# Biaxial strain in the (0001) plane as a means of setting the minimum direct gap of AlBP2 (P3m1)

Calculations with HSE06@PBE in GPAW 26.7.0 are used to locate the biaxial strain in the (0001) plane at which the minimum direct gap of AlBP2 (P3m1) reaches 1.760 eV to within 0.020 eV. Relaxation of the crystal structures had been carried out earlier, with r2SCAN. Runs are limited to -2, -1, 0, +1 and +2 %, and no intermediate settings are available.

The first run, at -1 %, gives 1.860 eV. As the result is too high and the direction of change is not yet known, a second calculation follows at -2 %. It yields 1.943 eV. A linear estimate from the last two results places the target near +0.2 %. We therefore run at 0 %, the closest available setting, and obtain 1.770 eV. This agrees with the target of 1.760 eV within the tolerance, and the search ends after three runs.